A search of crystals of three elements for a specified band gap

Among 13 crystals of three elements, one is sought whose band gap equals 0.82 eV within 0.20 eV. The candidates are calculated one after the other with r2SCAN in the unnamed plane-wave code. For each candidate, the already known mean atomic mass is listed below.

```
candidate  structure  mean atomic mass (u)
Ca3MgF8         Cmmm                    25
Cd2SeS          P3m1                    84
Al2NiO4         Imma                    25
MgBe2Te3        P3m1                    71
CsGeBr3        Pm-3m                    89
Ga3BAs4        I-42m                    65
K2MoO4          C2/m                    34
TiSi3O8           Cm                    22
Na3OF          Pm-3m                    21
MgAl2C2        P-3m1                    20
GeSb2Te4         R3m                   118
Mg2SO          P-4m2                    24
NaIO3           Pnma                    40
```

The choice is guided by earlier results for crystals of three elements: where the mean atomic mass is higher, the band gap mostly takes a smaller value.

The first candidate is NaIO3, whose band gap comes out as 4.19 eV.

Since the value is too high, a candidate with a higher mean atomic mass is chosen, namely CsGeBr3 (89 u). The calculation gives 0.71 eV.

The result matches the target of 0.82 eV within the tolerance, so this crystal is the one looked for, found after two runs.